Which of 12 crystals of three elements has a band gap of 2.50 eV, within 0.10 eV? The band gap is calculated for one candidate at a time, with PBEsol in GPAW. The geometries used here were relaxed with another method, PBE. The table below gives the known mean atomic mass of each candidate.

| candidate | structure | mean atomic mass (u) |
|---|---|---|
| PbTiO3 | I4/m | 61 |
| Ni2PI | Cm | 69 |
| Zr2SeO3 | Pmm2 | 52 |
| Pt4SiGe | P-6m2 | 147 |
| Mg3Se2S | Imm2 | 44 |
| InBN2 | Cm | 38 |
| Si2GeN4 | Cc | 26 |
| TaNbC | Pm | 95 |
| Al3Ga5N8 | P3m1 | 34 |
| Zr3TiN2 | Amm2 | 58 |
| ScHO2 | Pnma | 19 |
| CoPd2Pt | Cm | 117 |

The rule for crystals of three elements is simple. A higher mean atomic mass mostly comes with a smaller band gap. So mean atomic mass guides the search.

1. The first candidate is PbTiO3. Its band gap comes out as 2.33 eV.
2. The value is too low. A lower mean atomic mass should help, so we try Zr2SeO3 (52 u). It gives 1.20 eV.
3. The result for Zr2SeO3 moved away from the target. This goes against the rule of thumb. So the mean atomic mass is not all that counts. The search goes on. Since the result is too low, a candidate with a lower mean atomic mass is chosen. ScHO2 has a mean atomic mass of 19 u and gives 4.58 eV.
4. A linear estimate from the last two results gives a mean atomic mass of about 39 u. The closest remaining candidate is InBN2 (38 u). Its result is 0.77 eV.
5. Draw a straight line through the last two results. It meets the target at a mean atomic mass of about 29 u. So we try Si2GeN4, whose mean atomic mass is 26 u. It gives 3.20 eV.
6. A straight line through the last two results puts the target at a mean atomic mass of about 29 u. Of those left, Al3Ga5N8 comes nearest, with 34 u. It gives 2.45 eV.

The result meets 2.50 eV. This is the crystal we sought, found after six runs.